Matching a target bulk modulus within a set of crystals that contain zinc

Here the search is over 16 crystals that contain zinc for a bulk modulus of 90.87 GPa, allowing 6.00 GPa. The calculations are done one at a time with r2SCAN in the unnamed plane-wave code.

Here is the formation energy for each candidate, taken from earlier calculations:

```
candidate             formation energy (eV/atom)
ZnCdO2 (R3m)                              −1.344
Mg2ZnCdO4 (Amm2)                          −2.077
ZnSiN2 (R3m)                              −0.635
NaZnGe (P4/nmm)                           −0.130
Zn2SiSnO6 (R3)                            −2.010
ZnO (wurtzite)                            −1.633
MgZnO2 (Pmn2_1)                           −2.222
ZnCd3Te2Se2 (Fmm2)                        −0.654
ZnSnO3 (R3c)                              −1.743
Sc2Zn4FeGe2 (I4/mmm)                      −0.358
LaZnSbSe (P4/nmm)                         −1.111
Zn2Ge2Sb3P (C2)                           −0.084
Mg2ZnAg (Heusler)                         −0.135
Zn5CdS3O3 (P3m1)                          −1.135
Li2ZnAl (F-43m)                           −0.235
ZnCdSn2O4 (P4/mmm)                        −0.904
```

To choose the next candidate, it helps that for crystals that contain zinc a higher formation energy has mostly gone with a lower bulk modulus in earlier results.

1. I started with Zn2Ge2Sb3P, whose bulk modulus comes out as 58.80 GPa.
2. Since the result is too low, I moved to a crystal with a lower formation energy, namely Sc2Zn4FeGe2 (−0.358 eV/atom), which gives 92.43 GPa.

With this result the crystal counts as a match for 90.87 GPa, and no further candidates need to be checked.